Target: a density of 5.216 g/cm³ for MgZnSnO4 (Imma), within 0.004 g/cm³. Variable: biaxial strain in the (001) plane. Method: SevenNet-0 in SevenNet 0.13.0. For this search, runs are limited to 0, +1, +2 and +3 %.

A first calculation at 0 % gives 5.306 g/cm³. So far the result is too high. It is known that stretching a crystal usually lowers its density. The next setting is therefore +2 %, and it yields 5.242 g/cm³. Fitting a straight line to the last two results puts the target near +2.8 %. The run is made at +3 %, the nearest available setting, and gives 5.216 g/cm³. This meets the target of 5.216 g/cm³ within the tolerance, and the search is complete after three runs.